Searching point defects in crystals that contain silicon for a given maximum gap near the Fermi level

Among 12 point defects in crystals that contain silicon, which one has a maximum gap near the Fermi level of 3.508 eV to within 0.070 eV? I find out by calculating candidates one by one with r2SCAN, in VASP 6.6.1. The following table collects the distances to the site's neighbours of the candidates, taken from earlier calculations.

```
candidate,crystal structure,defect,mean distance to neighbours (Å)
Si5Ge7,P3m1,"Ga-doped, cell of 36 atoms",2.4229
SiO2,I-42d,"H-doped, cell of 24 atoms",1.7640
Ru4Si3Ge,R3,"Ga-doped, cell of 32 atoms",2.7368
Cu2HgSiTe4,I-42m,"Ga-doped, cell of 32 atoms",2.6239
TiSi4C5,R3m,"Sb-doped, cell of 40 atoms",2.0729
Mg2Si,antifluorite,"Cu-doped, cell of 48 atoms",2.6740
In2SiGeO7,Cm,"P-doped, cell of 33 atoms",2.1912
SiGe3O8,Cmmm,"N-doped, cell of 24 atoms",1.8843
SiGe3,P3m1,"Sn-doped, cell of 36 atoms",2.5775
CdSiSnO5,C2/c,"In-doped, cell of 32 atoms",2.0225
SiGe,Pmma,"Sb-doped, cell of 32 atoms",2.6067
Mg4Si2GeSnN8,P1,"Sb-doped, cell of 32 atoms",2.0848
```

I choose candidates with the help of earlier results for point defects in crystals that contain silicon: in these, the distance to the site's neighbours and the maximum gap near the Fermi level mostly move in opposite directions, so a larger distance to the site's neighbours points to a smaller maximum gap near the Fermi level.

For Ga-doped Cu2HgSiTe4, the first candidate, the result is 0.309 eV.

That is too low, so I turn to a crystal with a smaller distance to the site's neighbours: H-doped SiO2, whose distance to the site's neighbours is 1.7640 Å. It gives 3.536 eV.

So this is the crystal the search was meant to find.